## Which biaxial strain in the (110) plane brings GaRu (CsCl type) to the target density?

Here we search for the biaxial strain in the (110) plane at which the density of GaRu (CsCl type) equals 10.31 g/cm³ to within 0.02 g/cm³, using PET-MAD-S 1.6 in UPET 0.3.1. We can only run the calculation at -1, 0, +1 and +2 %.

Our first run is at 0 % and gives 10.52 g/cm³.

So far the result is too high. We know that stretching a crystal usually lowers its density, and that points the search toward +2 %. The run with +2 % gave 10.30 g/cm³. That is inside the tolerance for a target of 10.31 g/cm³, so we stop after two runs.